A search among films that contain tellurium for a prescribed ionisation energy

The question addressed is which of 13 films that contain tellurium reaches an ionisation energy of 5.6 eV, within 0.1 eV. The ionisation energy is obtained candidate by candidate from PBEsol calculations in GPAW 26.7.0. The geometries were taken from an earlier relaxation with PBE.

Values of the band gap from earlier calculations are listed below for all candidates.

| candidate | crystal structure | film | band gap (eV) |
|---|---|---|---|
| GeSnTeSe(11-20) | R3m | 8.5 Å | 0.7 |
| GeSnSb2Te5(010) | Cm | 12.4 Å | 0.6 |
| GeTe(11-20) | R3m | 12.7 Å | 0.7 |
| RuTe2(001) | Pa-3 | 12.9 Å | 0.3 |
| Zn2Cd2Hg2Te3Se3(010) | – | 9 Å, Se at the surface | 0.8 |
| MgTe(10-10) | wurtzite | 12.0 Å | 2.3 |
| SrPbTe2(11-20) | R-3m | 4.7 Å | 2.2 |
| Pb3TeSeS(11-20) | P3m1 | 4.4 Å | 1.5 |
| Zn4TeS3(10-10) | – | 13 Å, Te at the surface | 0.7 |
| Sn3Te2Se(11-20) | P-3m1 | 8.9 Å | 0.7 |
| InCuTe2(110) | I-42d | 8.9 Å | 0.7 |
| GaAuTe2(11-20) | R3m | 4.5 Å | 1.5 |
| HgCdTe2(11-20) | – | 7 Å, Te at the surface | 1.0 |

The choice of candidates is guided by earlier results for films that contain tellurium, in which a larger band gap mostly accompanies a higher ionisation energy.

1. The first candidate is Zn4TeS3(10-10), with a calculated ionisation energy of 4.5 eV.
2. The value is below the target. A larger band gap is therefore sought, and MgTe(10-10) (2.3 eV) is calculated next, giving 5.9 eV.
3. A linear estimate from the last two results places the target near a band gap of 2.0 eV. The nearest remaining candidate is SrPbTe2(11-20), with 2.2 eV, which yields 4.9 eV.

No untried candidate has a band gap between 2.2 eV and 2.3 eV, which is the range indicated by the results so far and by the rule guiding the search. The search is therefore closed after three runs. The closest result was 5.9 eV, for MgTe(10-10).